**Selection among crystals that contain iodine by formation energy**

The aim is to identify, among 12 crystals that contain iodine, a crystal whose formation energy is −0.6346 eV/atom within 0.0300 eV/atom. Candidates are calculated sequentially with rVV10, using the unnamed code. The candidates and their known mean atomic mass are listed below.

```
candidate         mean atomic mass (u)
Ge3I5Br (P3m1)                   103.6
Ga2SbI (P3m1)                     97.0
YPbI2N (P-6m2)                   112.8
Tl2ICl (Amm2)                    142.8
FeNiI4 (P2_1/m)                  103.7
CoPd5I2 (I4/mmm)                 105.6
H2SeC6S2I2 (P-1)                  36.2
GeH9C3I (P2_1/m)                  17.5
H7C14IN2 (P-1)                    13.8
YPbAsI2 (P-6m2)                  125.0
SnH9C3I (P2_1/m)                  20.8
SbTeI (P3m1)                     125.4
```

The selection relies on a trend seen in earlier results for crystals that contain iodine: a higher mean atomic mass mostly accompanies a lower formation energy. For the first candidate, SnH9C3I, the formation energy comes out as −0.2071 eV/atom. Since the value exceeds the target, the search moves to a higher mean atomic mass and takes Ga2SbI (97.0 u). Its result is −0.2016 eV/atom. For Ga2SbI, the result departs from the target instead of approaching it. This indicates that the mean atomic mass does not account for everything. The search continues nonetheless. Since the value exceeds the target, the search moves to a higher mean atomic mass and takes Tl2ICl (142.8 u). Its result is −0.9883 eV/atom. From the last two results, a linear estimate locates the target at a mean atomic mass of about 122.2 u. YPbAsI2, at 125.0 u, is the closest candidate left and gives −0.6495 eV/atom. The value is within the tolerance of the target, so this is the crystal that was looked for, and four runs were needed.